Searching crystals that contain selenium for a target volume per atom

Which of these 11 crystals that contain selenium comes to a volume per atom of 24.7 Å³, within 0.4 Å³? Each is calculated in turn with PET-OMat-S using UPET.

Below, the mean atomic mass is listed for each candidate. These values are already known.

| candidate | mean atomic mass (u) |
|---|---|
| CdPbSeS (Cm) | 107.66 |
| ZnHgTeSe (P3m1) | 118.14 |
| HfSeS (Cm) | 96.51 |
| NiSe2 (Pa-3) | 72.21 |
| MgZn3Te2SeS (Pm) | 73.33 |
| Sn2Pb2TeSe2S (Pmmm) | 121.18 |
| ZnCd6HgSe8 (P1) | 98.26 |
| Rb3KSe2Br12 (P-4m2) | 78.46 |
| CdPb4Se5 (I4/mmm) | 133.61 |
| ZnBeSe2 (P3m1) | 58.08 |
| Na6ZnSe3S (P6_3mc) | 42.94 |

Within crystals that contain selenium, earlier results link a higher mean atomic mass to a larger volume per atom in most cases. This points the search to the next candidate.

Starting with Rb3KSe2Br12, we obtain a volume per atom of 35.5 Å³.

Too high. The next candidate should have a lower mean atomic mass, so we take Na6ZnSe3S (42.94 u). Its result is 24.4 Å³.

The search stops here, since this crystal meets the requirement. It took two runs.